# Searching crystals of space group R3m for a wanted effective electron mass

Here the candidates are 13 crystals of space group R3m, and the target is an effective electron mass of 0.142 mₑ within 0.010 mₑ. We compute it with PBE in SIESTA for one crystal at a time.

Previous calculations have already given the minimum direct gap of all candidates, summarised below.

| candidate | minimum direct gap (eV) |
|---|---|
| Ge2SnN4 | 0.37 |
| HgPbTe2 | 0.79 |
| Al5In2P7 | 1.80 |
| K4ZnAsP | 0.91 |
| YAlAsP | 1.56 |
| KLiTa2O6 | 2.58 |
| HfSiGe4N8 | 1.32 |
| Al2Ga5As5P2 | 0.65 |
| Y2ScInN4 | 1.52 |
| ZnAlInO4 | 1.84 |
| GeSnN2 | 1.37 |
| Mg3HgTe4 | 0.90 |
| Sc3AlInN5 | 1.67 |

Among crystals of space group R3m, a larger minimum direct gap has so far mostly gone with a larger effective electron mass. This guides the choice of the next candidate.

For Ge2SnN4, the first crystal we calculate, the effective electron mass is 0.086 mₑ.

The result is below target, so Al2Ga5As5P2, with a larger minimum direct gap of 0.65 eV, is next. It gives 0.054 mₑ.

For Al2Ga5As5P2 the rule of thumb fails, since its result lies further from the target. Other factors besides the minimum direct gap matter, and the search continues. As the value falls short of the target, the next candidate is chosen with a larger minimum direct gap. This is K4ZnAsP (0.91 eV), which yields 0.247 mₑ.

Fitting a straight line to the last two results points to a minimum direct gap of about 0.77 eV. The nearest candidate left is HgPbTe2 with 0.79 eV, and we find 0.136 mₑ.

The search ends here, since this is the crystal we wanted.